Adjustment of share of S replaced by Se to set the lattice parameter a of NbS (WC type)

Question: at which share of S replaced by Se does the lattice parameter a of NbS (WC type) reach 3.38 Å, within 0.01 Å? The answer is obtained from r2SCAN calculations in the unnamed plane-wave code. Calculations are available only at 0, 25, 50, 75 and 100 %.

Starting at 0 %, the value obtained is 3.30 Å. The value from the first run, taken at the outermost setting, was too low. This left one side of the range open, and 25 % was tried next, with the result 3.34 Å. A straight line through the last two results puts the target near 50 %. At 50 %, the nearest setting available, the value is 3.38 Å. This meets the target within the tolerance. No further runs were made.